## The volume per atom across crystals that contain bismuth and the choice of a candidate

We search 13 crystals that contain bismuth for a crystal with a volume per atom of 14.14 Å³, accepting deviations up to 0.60 Å³. Each candidate is calculated separately with PBEsol in the unnamed plane-wave code. The following table lists the mean atomic mass of each candidate, which is already known.

```
candidate             mean atomic mass (u)
PbBiSbS3O3 (P1)                      75.79
TiNiBi2Se6 (R3)                      99.83
Ba2SrCaAg4Bi4 (C2/m)                139.15
AlIn2BiAs2 (Cm)                     102.57
In2Co3Pd3Bi2 (Pmm2)                 114.37
ZnSnBiP (I2_12_12_1)                106.01
LaScFeBiO6 (R3)                      54.47
TlBiS2 (P6_3/mmc)                   119.37
Ba3Na3Bi2P (P-6)                    103.32
InTlBi2 (Pmma)                      184.29
Ba2TaBiO6 (R-3)                      76.06
K3Au3Bi2 (P-6m2)                    140.77
Pb2BiSb3S6O6 (P1)                    70.95
```

Since earlier results for crystals that contain bismuth show a larger volume per atom mostly accompanying a higher mean atomic mass, this relation serves as a guide in the search. As the first candidate we take TiNiBi2Se6. Its volume per atom comes out at 23.50 Å³. Since the result lies above the target, we turn to a crystal with a lower mean atomic mass, namely LaScFeBiO6 at 54.47 u. It gives 12.76 Å³. From the last two results on a straight line, the target lies at about 60.30 u in mean atomic mass. The run on Pb2BiSb3S6O6 (70.95 u) gives 19.11 Å³. In total, three runs were carried out, and the search ends without locating the wanted crystal. From the trend in the results and the guiding rule, its mean atomic mass ought to lie between 54.47 u and 70.95 u, but the remaining candidates all fall outside this window. The nearest value found belongs to LaScFeBiO6 and amounts to 12.76 Å³.